### Searching crystals that contain oxygen for a given volume per atom

The goal: among 12 crystals that contain oxygen, find a volume per atom of 9.01 Å³. Within 0.20 Å³ is fine. The volume per atom comes from PET-OMAD-S+D3(BJ), run in UPET, candidate by candidate. We don't have to calculate the mean atomic mass. It's already known for every candidate:

| candidate | mean atomic mass (u) |
|---|---|
| Ta2ZnO6 (C2) | 58 |
| KLaTi2O6 (P4/mmm) | 37 |
| TiZnO3 (R-3) | 32 |
| LuNbO4 (C2/m) | 55 |
| Hf3GeO8 (Pmm2) | 61 |
| SnO2 (P4_2/nmc) | 50 |
| MgO (rock salt) | 20 |
| BaSrHf2O6 (P4/mmm) | 68 |
| Zr3HfO8 (P4/mmm) | 48 |
| MgZn3O4 (P3m1) | 36 |
| BeO (wurtzite) | 13 |
| BaCaTi2O6 (Fm-3m) | 37 |

Earlier results on crystals that contain oxygen tell us something. Mean atomic masses and volumes per atom mostly rise together there. A higher mean atomic mass points to a larger volume per atom. That guides the search.

First candidate: Hf3GeO8. Result: 10.58 Å³. The value is too high, so we move to a lower mean atomic mass. We take Zr3HfO8 (48 u) and get 10.59 Å³. The rule of thumb didn't hold for Zr3HfO8. Its result is further from the target. The mean atomic mass alone doesn't decide it. We carry on. With the value above the target, MgZn3O4 is tried next for its lower mean atomic mass of 36 u. The result is 11.61 Å³. The result for MgZn3O4 moved away from the target. That goes against the rule of thumb. So the mean atomic mass isn't all that counts. We keep going. With the value too high, BeO is tried next for its lower mean atomic mass of 13 u. Result: 6.76 Å³. Draw a straight line through the last two results. Target at a mean atomic mass of about 24 u. So we take MgO, whose mean atomic mass is 20 u. That gives 9.14 Å³. That is close enough to 9.01 Å³. We are done after five runs.